Finding the shear strain between [110] and [001] that gives Ca2SnPb3Sb2 (P-4m2) a target mean nearest-neighbour distance

The search looks for the shear strain between [110] and [001] that brings the mean nearest-neighbour distance of Ca2SnPb3Sb2 (P-4m2) to 3.404 Å within 0.001 Å, using PBE calculations in VASP. Each run must use one of the following settings: 0, +0.75, +1.5 and +2.25 %.

Starting at +2.25 %, the result is 3.394 Å. The value from the first run, made at an end of the range, is too low. The settings left all lie on one side. The next run uses +0.75 % and yields 3.413 Å.

From a straight line through the last two results, the target lies near +1.46 %. At +1.5 %, the closest available setting, the result is 3.403 Å. That is close enough to 3.404 Å, and no further runs are made.